For LaNi2Ge2 (I4/mmm), the strain along [001] under uniaxial stress giving a volume per atom of 16.588 Å³, within 0.006 Å³, is located through LDA calculations in VASP 6.6.1. Permitted settings for the runs are -1, -0.5, 0, +0.5 and +1 %. Intermediate values are not available.

The search begins at 0 %, with a result of 16.559 Å³. The current value is too low, and stretching a crystal usually gives it more volume. The search therefore moves to +1 %. The result there is 16.615 Å³. From a straight line through the last two points, the target lies near +0.52 %. At +0.5 %, the nearest setting, the result is 16.587 Å³. That meets the target within the tolerance. The search stops here after three runs.